Our aim was to identify, among 11 crystals with the fluorite structure, a crystal with a mean nearest-neighbour distance of 2.55 Å to within 0.03 Å. Each candidate's mean nearest-neighbour distance was calculated in turn with MS2 in VASP.

The mean atomic mass of every candidate is already known and is listed in the table below.

| candidate | mean atomic mass (u) |
|---|---|
| YH2 | 30.31 |
| IrSn2 | 143.21 |
| TiO2 | 26.62 |
| LuH2 | 59.00 |
| ScH2 | 15.66 |
| HfO2 | 70.16 |
| CeO2 | 57.37 |
| AgSn2 | 115.10 |
| LaH2 | 46.98 |
| SrCl2 | 52.84 |
| NbH2 | 31.64 |

For crystals with the fluorite structure, previous results indicate that the mean nearest-neighbour distance tends to be larger where the mean atomic mass is higher, and the choice of the next candidate followed this trend.

1. We began with LuH2 and obtained a mean nearest-neighbour distance of 2.16 Å.
2. This is too low, so we turned next to a crystal with a higher mean atomic mass, namely HfO2, whose mean atomic mass is 70.16 u. It gave 2.18 Å.
3. As that fell short of the target, AgSn2 followed, a crystal with a higher mean atomic mass (115.10 u), and it gave 2.88 Å.

No crystal matching the target of 2.55 Å was found. According to the rule that steered the search and the values computed so far, the wanted crystal would have a mean atomic mass somewhere between 70.16 u and 115.10 u, and the untried candidates all lie outside this window. The result closest to it was AgSn2's, at 2.88 Å, after three runs in all.